For SbSI (P2_1/m) we set out to find the share of S replaced by Se at which its band gap reaches 1.04 eV, within 0.01 eV, by calculation with PBEsol in VASP. The set of settings we were able to run comprises 0, 25, 50, 75 and 100 % and nothing else.

A first run at 75 % yielded 1.08 eV. Since the value was above the target and one run alone gave no indication of direction, we tried 25 % next and obtained 1.20 eV. A straight line through the last two runs reaches the target at about 92 %. The nearest available setting is 100 %, and the run there gave 1.04 eV. Since this is within the tolerance, the search was complete.